At which thickness of a film with (110) faces does the minimum direct gap of AlAs (zinc blende) reach 1.61 eV, within 0.04 eV? We answer this with a series of r2SCAN+D3(BJ) calculations in VASP. The calculations start from structures that had already been relaxed with r2SCAN. Only the settings 6, 10, 14.1 and 18.1 Å were available for the calculations, and any answer must be drawn from them.

We begin at 14.1 Å, which yields 1.72 eV. The result lies above the target, and with only one run the direction is unknown, so a second run follows at 6 Å, giving 0.84 eV. Since the target falls between the values at 6 Å and 14.1 Å, we try 10 Å, which lies in between, and obtain 1.61 eV. That is close enough to the target of 1.61 eV, and the search is complete after three runs.